Using PBEsol in Quantum ESPRESSO, I searched for the strain along [100] under uniaxial stress at which TiAlCoPt (Pmmm) has a Fermi velocity of 2.912 ×10⁵ m/s, to within 0.020 ×10⁵ m/s. The available runs cover -2, -1, 0, +1 and +2 % and nothing in between.

The first run, at +1 %, gives 2.803 ×10⁵ m/s.

Since the result is too low and one point gives no direction, I add a run at -1 %. It gives 2.589 ×10⁵ m/s.

From a straight line through the last two runs I expect the target near +2.0 %, so I go to +2 %, the closest available. The result is 2.914 ×10⁵ m/s.

That is close enough, so no further runs were needed.

For reference, here are all the runs from this entry, in the order they were made.

<table>
<tr><th>strain (%)</th><th>mean Fermi velocity (×10⁵ m/s)</th></tr>
<tr><td>1</td><td>2.803</td></tr>
<tr><td>-1</td><td>2.589</td></tr>
<tr><td>2</td><td>2.914</td></tr>
</table>